This section searches for the number of layers that brings the minimum direct gap of WSeS (R3m) to 0.52 eV, to within 0.07 eV, using LDA calculations in SIESTA. The calculations start from structures that had been relaxed beforehand with PBE+D3(BJ). For this question the available settings are 1, 2, 3 and 4 layers. No other values can be computed.

The search starts at 1 layer, with a result of 1.84 eV.

The search began at the edge of the available settings, where the result came out too high. This leaves one direction open, and the run with 3 layers gives 0.93 eV.

That step was in the right direction but too small, and the next run is at 4 layers. It yields 0.48 eV.

This meets the target of 0.52 eV within the tolerance, and no further runs are needed.